### Finding the pressure that gives Y2TaNbO8 (P2) a chosen effective hole mass

For Y2TaNbO8 (P2), the aim is an effective hole mass of 1.79 mₑ, within 0.01 mₑ. The pressure is varied, and each setting is calculated with LDA in SIESTA. The accessible settings are limited to 0, 4, 8 and 12 GPa.

A first run at 0 GPa gives 1.75 mₑ. The opening run, at an outermost setting, returned a value below the target. All remaining candidates lie on one side of it. The search continues with 4 GPa, which gives 1.77 mₑ.

The last two runs define a straight line that meets the target at roughly 8.0 GPa. The setting 8 GPa lies closest to this. It gives 1.80 mₑ. This result is within the tolerance. No further run is needed.